The question here is which of 9 crystals that contain aluminium reaches a longitudinal speed of sound of 7.59 km/s, within 0.07 km/s. Candidates are calculated one after the other with MACE-MPA-0, using MACE 0.3.16. Each candidate's mean atomic mass was available from the start and is listed below.

```
candidate,mean atomic mass (u)
Lu2ScAlO6 (P-6m2),52
Al4Ga2As5P (P3m1),54
Al3As2P (Imm2),44
ScAl3Ga4O12 (P1),30
Al2Co9Ge (P4/mmm),55
Y3Al3NiPd2 (P-6),69
AlGa4As5 (R3m),68
Al2GaIn2P5 (Cm),51
AlCoCuRu (F-43m),63
```

Within crystals that contain aluminium, previous results show an opposite trend between the two properties: as the mean atomic mass increases, the longitudinal speed of sound mostly decreases. The next candidate is chosen with this in mind.

For the first candidate, Y3Al3NiPd2, the calculation gives 4.68 km/s.

That is below the target. The next candidate therefore has a lower mean atomic mass: ScAl3Ga4O12, at 30 u, which gives 7.56 km/s.

This is the crystal that was looked for, found after two runs.